Matching a given mean nearest-neighbour distance among crystals of three elements

The mean nearest-neighbour distance of 12 crystals of three elements is calculated one candidate at a time, with HSE06 in VASP, until one comes within 0.050 Å of 2.384 Å.

The table below lists each candidate together with its mean atomic mass, which is already known.

```
candidate,mean atomic mass (u)
GePbTe2 (Pm),133.8
NaCdF3 (cubic perovskite),38.5
SnSeS (I2_12_12_1),76.6
Be4SO3 (P-43m),14.5
Cd4Te3Se (Cm),113.9
ScInS2 (R-3m),56.0
ZnSnP2 (I-42d),61.5
CaSnO3 (I4/mcm),41.4
BaSrPb4 (P2/m),175.6
TiSiO4 (P2_1),23.3
Li2HfF6 (P-31m),34.0
Al5InN6 (P3m1),27.8
```

Earlier results for crystals of three elements show that a higher mean atomic mass mostly goes with a larger mean nearest-neighbour distance. This tendency guided the choice of candidates. The first candidate is BaSrPb4, with a calculated mean nearest-neighbour distance of 3.190 Å. This result is too high, so a crystal with a lower mean atomic mass is taken next: SnSeS, with 76.6 u. It gives 2.450 Å. A straight line through the last two results puts the target at a mean atomic mass of about 67.8 u. Of the remaining candidates, ZnSnP2 comes nearest, with 61.5 u, and gives 2.427 Å. Its value lies within the tolerance, and it is thus the crystal sought.